Runs with LDA in GPAW are used to pin down the biaxial strain in the (001) plane at which the mean nearest-neighbour distance of BaAl4 (I4/mmm) equals 2.815 Å, to within 0.002 Å. Runs can only be done at 0, +1.5, +3 and +4.5 %. Nothing in between is available.

Starting at +3 %, the result is 2.837 Å. Because stretching a crystal usually moves its atoms apart, and the current value is too high, +1.5 % is the setting to try next. It gives 2.827 Å.

Drawing a straight line through the last two points puts the target near -0.3 %. We run the nearest available setting, 0 %, and get 2.815 Å. This is within tolerance, so the answer is 0 %, giving 2.815 Å against a target of 2.815 Å. In all, three runs were needed.

All runs so far, in the order they were made:

```
strain (%)  mean nearest-neighbour distance (Å)
3                                         2.837
1.5                                       2.827
0                                         2.815
```